A search among crystals of space group F-43m for a chosen maximum zone-centre phonon frequency without LO shift

Of 9 crystals of space group F-43m, the aim was to identify one with a maximum zone-centre phonon frequency without LO shift of 419 cm⁻¹, to within 20 cm⁻¹. The maximum zone-centre phonon frequency without LO shift was obtained with PET-OMat-S in UPET 0.3.1, candidate by candidate.

The table below lists the mean nearest-neighbour distance of the candidates, as obtained in earlier calculations.

```
candidate   mean nearest-neighbour distance (Å)
AlCo4Mo                                  2.4470
InNiCu2                                  2.6155
TaGePbBiO6                               2.2220
ZnSO4                                    1.5492
TiNbCo4                                  2.4913
InAuPdBi                                 3.0577
TiCoNiMo                                 2.5632
AlAgPtRu                                 2.6997
Mg2CuGe                                  2.8261
```

In selecting candidates, I relied on the trend found earlier for crystals of space group F-43m: those with a larger mean nearest-neighbour distance mostly showed a lower maximum zone-centre phonon frequency without LO shift.

The search began with TaGePbBiO6, which gave 799 cm⁻¹.

The result was too high. A candidate with a larger mean nearest-neighbour distance was therefore chosen, AlAgPtRu at 2.6997 Å, and it gave 240 cm⁻¹.

A linear estimate from the last two results put the target near a mean nearest-neighbour distance of 2.5467 Å. The closest remaining candidate was TiCoNiMo (2.5632 Å), which gave 234 cm⁻¹.

The calculation for TiCoNiMo did not follow the rule of thumb and led away from the target, so the mean nearest-neighbour distance was not the only factor. Further candidates were then tried. To bring the value up, the search moved to a smaller mean nearest-neighbour distance: AlCo4Mo, with 2.4470 Å, gave 414 cm⁻¹.

This was the crystal that had been sought, and the search ended there.